### In search of the right strain along [001] under uniaxial stress: the mean nearest-neighbour distance of CoNi3B2 (Fmm2)

Using PBE in VASP 6.6.1, I looked for the strain along [001] under uniaxial stress at which the mean nearest-neighbour distance of CoNi3B2 (Fmm2) equals 2.1172 Å to within 0.0010 Å. I could only run the calculations at -3, -1.5, 0, +1.5 and +3 %, so the answer has to come from those settings.

At 0 %, the result is 2.1245 Å. So far the value was too high. It is well established that stretching a crystal usually moves its atoms apart, so the next setting to try was -1.5 %, and it gave 2.1165 Å. That result lies within the tolerance, so two runs were all it took. If I interpolate between my runs, the value should be exactly 2.1172 Å near -1.37 %.